## Thickness of a film with (10-10) faces as a control parameter for the mean nearest-neighbour distance of Ni6Ge2P (P-62m)

At which thickness of a film with (10-10) faces does the mean nearest-neighbour distance of Ni6Ge2P (P-62m) reach 2.2618 Å, within 0.0005 Å? This section answers the question with PBEsol calculations in the unnamed plane-wave code. Calculations are available only at 5.3, 10.6, 15.9 and 21.2 Å.

A first calculation at 21.2 Å yields 2.2709 Å. A value that is too high at the extreme setting of the range leaves only one direction open. The search continued with 15.9 Å and obtained 2.2685 Å. Since the last step did not go far enough, the setting is advanced to 10.6 Å, which yields 2.2642 Å. This moved toward the target without reaching it. Continuing in the same direction to 5.3 Å gives 2.2618 Å. This meets the target 2.2618 Å within the tolerance, and no further run is needed.